Calculations with PBEsol in VASP serve to find the pressure that brings the Fermi velocity of HfTiO2 (R-3m) to 4.19 ×10⁵ m/s, to within 0.02 ×10⁵ m/s. Calculations are available only at 0, 5, 10 and 15 GPa, so the answer must be chosen from these settings.

A first calculation at 0 GPa yields 4.07 ×10⁵ m/s. The value from the first run, made at a limiting setting, falls below the target. The search therefore continues on the only side left, where 5 GPa gives 4.18 ×10⁵ m/s. The result is within the tolerance, which ends the search after two runs.